# Locating a desired Debye temperature among crystals of space group I-4

I searched 9 crystals of space group I-4 for a Debye temperature of 149.2 K within 30.0 K. The Debye temperature of each candidate was computed individually with PET-MAD-S 1.6 in UPET 0.3.1. The mean nearest-neighbour distance of each candidate is known from earlier calculations and is listed in the following table.

```
candidate,mean nearest-neighbour distance (Å)
Si4SnC5,1.9177
ZnCdPb2As4,2.5503
Tl2CuAgTe4,2.6832
CaMgInAgSe4,2.6200
Si4PbC5,1.9258
BaW2PbO8,1.9336
LiAlGeO4,1.7956
SiGe4SnN8,1.8142
Si4GeC5,1.8957
```

In earlier results for crystals of space group I-4, those with a larger mean nearest-neighbour distance mostly had a lower Debye temperature. I relied on this when choosing the next candidate.

1. A first calculation for Si4PbC5 gave 757.2 K.
2. The value was too high. CaMgInAgSe4 has a larger mean nearest-neighbour distance (2.6200 Å) and gave 163.7 K.

Its value matches the target of 149.2 K within the tolerance, so this is the crystal I was looking for.